Identification of a crystal with a prescribed formation energy among crystals that contain germanium

Among 9 crystals that contain germanium, a crystal with a formation energy of 0.1185 eV/atom within 0.0100 eV/atom is sought. The candidates are calculated one after another with RPBE in GPAW. As a starting point, the volume per atom of each candidate, as determined in earlier calculations, is shown below.

| candidate | structure | volume per atom (Å³) |
|---|---|---|
| Ge4Te3S | Pm-3m | 26.230 |
| SiGeSn2 | P-4m2 | 29.695 |
| Si5GeC6 | P31m | 11.007 |
| Si4GeSn | P3m1 | 23.854 |
| GeSn3Pb2 | Imm2 | 37.880 |
| Si2GeSnO8 | Cmm2 | 9.774 |
| Si5Ge | P3m1 | 21.411 |
| Si4GeC | P3m1 | 17.970 |
| Ge2SnPb | P-4m2 | 32.559 |

Earlier results indicate that, within crystals that contain germanium, the formation energy mostly rises with the volume per atom: those with a larger volume per atom have a higher formation energy. The search was directed on this basis.

For Ge4Te3S, the first crystal calculated, the formation energy comes out as −0.0125 eV/atom.

To raise the result, a crystal with a larger volume per atom is selected: SiGeSn2 (29.695 Å³). Its calculation yields 0.0898 eV/atom.

A linear estimate from the two most recent results suggests a volume per atom of roughly 30.667 Å³. The closest candidate left is Ge2SnPb, at 32.559 Å³, which yields 0.1236 eV/atom.

This crystal meets the target within the tolerance and is thus the one being looked for.